At what pressure does the maximum zone-centre phonon frequency without LO shift of H6C14SN2OF2 (P-1) come to 3156.3 cm⁻¹, within 2.0 cm⁻¹? Calculations with rVV10 in the unnamed plane-wave code answer this. The available settings are limited to 0, 1, 2, 3 and 4 GPa.

Our first try is at 0 GPa, which gives 3124.6 cm⁻¹.

The value from the first run, made at one end of the range of settings, is too low. The remaining candidates all lie on one side of it. Taking 1 GPa next, we get 3137.9 cm⁻¹.

The last two runs, joined by a straight line, put the target at roughly 2.4 GPa. At 2 GPa, the closest setting to that, the result is 3140.6 cm⁻¹.

That moved toward the target without reaching it. The next run is further on, at 3 GPa, and gives 3147.9 cm⁻¹.

From a straight line through the previous two runs, the estimate is about 4.2 GPa. The next run is at 4 GPa, as near to it as we can get, giving 3155.1 cm⁻¹.

The result is close enough to the target, so we are done after five runs.